### Screening crystals that contain iron for a given maximum zone-centre phonon frequency without LO shift

Among 11 crystals that contain iron, one with a maximum zone-centre phonon frequency without LO shift of 616.1 cm⁻¹ within 20.0 cm⁻¹ is sought. Each candidate is calculated separately using rVV10 in the unnamed plane-wave code. Values of the volume per atom from earlier calculations are available for the candidates and are summarised below.

```
candidate   structure  volume per atom (Å³)
FeS            P4/nmm                 16.39
VFeP2S6            C2                 19.49
NbFeS4          P-6m2                 18.45
FeBN2           P-6m2                 11.24
FeTe           P4/nmm                 22.33
NbFeTe2Se2      P-6m2                 23.92
FePS3            C2/m                 19.62
MnFePBr          Pmm2                 18.60
TiFeI6             R3                 34.74
Ga2Fe2O5        P-3m1                 11.42
FeBr3             R-3                 27.06
```

Among crystals that contain iron, a larger volume per atom has mostly gone together with a lower maximum zone-centre phonon frequency without LO shift in earlier results, and the choice was made accordingly.

Starting with NbFeTe2Se2, the calculated maximum zone-centre phonon frequency without LO shift is 260.2 cm⁻¹. Too low a value calls for a smaller volume per atom. The next candidate, FeS with 16.39 Å³, gives 390.3 cm⁻¹. Since the value is too low, the next candidate should have a smaller volume per atom. FeBN2 (11.24 Å³) is chosen and gives 1123.4 cm⁻¹. The result is too high, so a crystal with a larger volume per atom is chosen next: Ga2Fe2O5, with 11.42 Å³. It gives 618.6 cm⁻¹. The search ends here, as this crystal fits the target. In total, four runs were made.